## Crystals that contain carbon and their formation energies: finding a match

We're looking among 9 crystals that contain carbon for one with a formation energy of 0.362 eV/atom, give or take 0.050 eV/atom. Each candidate is calculated with r2SCAN in VASP, one after the other.

Earlier calculations give us the volume per atom for each candidate. They are collected here:

| candidate | structure | volume per atom (Å³) |
|---|---|---|
| HfWC2 | P-6m2 | 13.17 |
| TiNbCN | P-6m2 | 12.23 |
| Si5Ge2SnC4 | Cm | 14.37 |
| NbAlWC | P6_3mc | 13.81 |
| Si3GeSn2C4 | R3m | 14.51 |
| Ta3AlC2 | P6_3/mmc | 13.24 |
| ZnCdC2N4 | R-3m | 11.94 |
| Zr4Al3C6 | P6_3/mmc | 12.34 |
| Ti2Mo2CN3 | R3m | 9.93 |

So for crystals that contain carbon, the earlier results suggest a rule: when the volume per atom is larger, the formation energy is mostly higher too. We use that to pick candidates. We start with ZnCdC2N4, and its formation energy comes out at -0.084 eV/atom. We're under the target, so the next candidate should have a larger volume per atom. HfWC2 has 13.17 Å³, and it comes out at -0.421 eV/atom. The rule of thumb doesn't hold for HfWC2: the result got further from the target, so other things matter besides the volume per atom. We're under the target, so the next candidate should have a larger volume per atom. Si5Ge2SnC4 has 14.37 Å³, and it comes out at 0.341 eV/atom. This result falls within the tolerance, which makes this crystal the one being looked for.